Calculations with PBE in VASP determine the share of Se replaced by S at which the lattice parameter b of SnBi2Se3 (Immm) comes to 5.996 Å, within 0.010 Å. The available settings are limited to 0, 33.3, 66.7 and 100 %.

At 0 %, the first result is 6.115 Å. The starting setting lay at the limit of the range, and its value exceeded the target. All remaining candidates lay on one side of it. 33.3 % was tried next and gave 6.074 Å. A linear estimate points to roughly 97 %, so the next run is at the nearest setting, 100 %. It gives 5.844 Å. By a straight line through the two latest values, the target lies at about 56 %. At 66.7 %, the nearest setting, the result is 5.992 Å. This meets the target of 5.996 Å within the tolerance, and the search stops after four runs.